The aim is to find the biaxial strain in the (0001) plane at which VWS4 (P-6m2) has a mean nearest-neighbour distance of 2.3589 Å (within 0.0010 Å), using PBE+D3(BJ) calculations carried out with VASP. At -3, -2, -1 and 0 %, and at no other setting, runs could be performed.

A value of 2.3662 Å is obtained in the first run, at -1 %. It is known that stretching a crystal usually moves its atoms apart. With the current value too high, -3 % is chosen next and yields 2.3528 Å. A straight line through the last two runs reaches the target at about -2.1 %. The nearest available setting is -2 %, which gives 2.3592 Å. At -2 %, the value of 2.3592 Å agrees with 2.3589 Å within the tolerance.